The aim is to find, among 13 crystals of two elements, one with a Fermi velocity of 4.5 ×10⁵ m/s, within 0.4 ×10⁵ m/s. Candidates are calculated one at a time with PBEsol in Quantum ESPRESSO.

Earlier calculations give the mean nearest-neighbour distance for each candidate, as listed below.

<table>
<tr><th>candidate</th><th>structure</th><th>mean nearest-neighbour distance (Å)</th></tr>
<tr><td>TaNb</td><td>Cmmm</td><td>2.834</td></tr>
<tr><td>NbMo3</td><td>Cu3Au type</td><td>2.837</td></tr>
<tr><td>SiPb</td><td>I-4m2</td><td>2.860</td></tr>
<tr><td>ZnHg3</td><td>Cu3Au type</td><td>3.085</td></tr>
<tr><td>MgZn</td><td>CsCl type</td><td>2.816</td></tr>
<tr><td>NbMo3</td><td>P4/mmm</td><td>2.735</td></tr>
<tr><td>TiAl</td><td>CsCl type</td><td>2.733</td></tr>
<tr><td>YNi3</td><td>Cu3Au type</td><td>2.683</td></tr>
<tr><td>Li2Pd</td><td>P6/mmm</td><td>2.502</td></tr>
<tr><td>Ta2Ni</td><td>antifluorite</td><td>2.546</td></tr>
<tr><td>RuAs</td><td>NiAs type</td><td>2.503</td></tr>
<tr><td>Co3Ir</td><td>Pmm2</td><td>2.490</td></tr>
<tr><td>Li3As</td><td>Cu3Au type</td><td>2.767</td></tr>
</table>

Among crystals of two elements, a larger mean nearest-neighbour distance has mostly gone with a higher Fermi velocity in earlier results. The search uses this as a guide.

TaNb is the first candidate. Its Fermi velocity is 5.4 ×10⁵ m/s. Since the result is too high, MgZn is chosen for its smaller mean nearest-neighbour distance (2.816 Å). It gives 12.9 ×10⁵ m/s. Against the rule of thumb, MgZn lies further from the target, which shows that mean nearest-neighbour distance alone does not decide. The search continues. Co3Ir follows, as its mean nearest-neighbour distance of 2.490 Å is smaller and the last result was too high. The result is 2.9 ×10⁵ m/s. Using a straight line through the last two results, the target mean nearest-neighbour distance is about 2.542 Å. Among the remaining candidates Ta2Ni is closest, at 2.546 Å, and yields 3.2 ×10⁵ m/s. Drawing a straight line through the last two results points to a mean nearest-neighbour distance of about 2.789 Å. Li3As, with 2.767 Å, is nearest among those left and gives 4.7 ×10⁵ m/s. Here the result falls within the tolerance, identifying this crystal as the one looked for.